Among 10 crystals of space group I-4, we look for one with a Young's modulus of 117 GPa, within 1 GPa. The Young's modulus is calculated for one candidate at a time with PET-OMAD-S in UPET.

Here is the volume per atom for each candidate, as found in earlier calculations.

```
candidate    volume per atom (Å³)
TiZnCdSe4                  25.292
Li2AlInSe4                 24.319
AgAuHgSiTe4                30.620
AlInHgSe4                  27.080
VBi2PO8                    12.160
ZnGa2Se4                   23.507
ZnGa2S4                    20.406
ZnCuAgGeS4                 19.480
Ga2HgS4                    22.235
ZnGa2Te4                   29.530
```

Among crystals of space group I-4, a larger volume per atom has mostly gone together with a lower Young's modulus in earlier results, and the search makes use of this.

The calculation for Ga2HgS4, the first candidate, gives 56 GPa.

The result is below the target. Turning to a crystal with a smaller volume per atom, we pick VBi2PO8 (12.160 Å³) and get 117 GPa.

With this, the target of 117 GPa is met within the tolerance, and the search among the crystals is over.